For LaBr3 (P6_3/m), a band gap of 3.648 eV is targeted, with a tolerance of 0.040 eV. The share of Br replaced by Cl is varied, and each setting is calculated with PBEsol in VASP. The search is restricted to 0, 16.7, 66.7, 83.3 and 100 %, since runs are possible at these settings alone.

At 100 %, the result is 4.027 eV. The first run was made at an extreme setting. Its result was too high. This left only the settings on one side as candidates. The next choice was 83.3 %, which gave 3.785 eV. The last two runs suggest, by a linear estimate, a setting of about 74 %. The closest available one is 66.7 %. It gives 3.655 eV. This value is within the tolerance. The search ends after three runs.